### Tuning the Fermi velocity of Tc (hcp) by pressure

At which pressure does the Fermi velocity of Tc (hcp) reach 5.470 ×10⁵ m/s, within 0.020 ×10⁵ m/s? PBEsol calculations in VASP answer this. Calculations are limited to the settings 0, 5, 10 and 20 GPa.

The run at 20 GPa comes first and returns 5.800 ×10⁵ m/s. The first run used an end setting of the range and its result was too high, so only settings on one side remain. The next is 5 GPa, which gives 5.459 ×10⁵ m/s.

The result is close enough to 5.470 ×10⁵ m/s, and the search ends here. Exactly 5.470 ×10⁵ m/s would require about 5.48 GPa, by interpolation between the runs.